# The pressure at which Os (hcp) reaches a target lattice parameter a

We look for the pressure at which the lattice parameter a of Os (hcp) reaches 2.7388 Å within 0.0007 Å, and answer this with PBE calculations in GPAW. The available settings are 0, 2, 4 and 6 GPa, and no others.

We start at 0 GPa and obtain 2.7478 Å.

The value so far is too high. Since pressure usually shortens the lattice parameters, the next run moves to 4 GPa, which gives 2.7385 Å. This lies within the tolerance of the target, so the search ends.